We look for a crystal among 10 crystals of space group P4/mbm whose transverse speed of sound is 1.639 km/s, within 0.100 km/s. The transverse speed of sound is calculated with PET-MAD-S 1.6, using UPET, for one candidate after the other.

Before the search begins, the mean atomic mass is known for every candidate. The table lists these values.

```
candidate  mean atomic mass (u)
La2Pd2Bi                    140
Na3SiH7                       9
Cs2IF                       103
Rb3SiH7                      27
LaB2C2                       37
Zr2TiSi2                     57
KAsTe2                       92
YB2C2                        27
CsPbI3                      144
KCaI3                        92
```

We can narrow the search with a trend seen in earlier results for crystals of space group P4/mbm: those with a higher mean atomic mass mostly have a lower transverse speed of sound.

The search starts with Rb3SiH7, which gives 1.757 km/s. Since the result is above the target, we look for a higher mean atomic mass. LaB2C2, at 37 u, gives 4.240 km/s. With LaB2C2, the value moved away from the target. The rule of thumb does not hold here, which means the mean atomic mass is not all that counts. We continue. Since the result is above the target, we look for a higher mean atomic mass. La2Pd2Bi, at 140 u, gives 1.646 km/s. This result meets the tolerance, so this crystal is the one we wanted.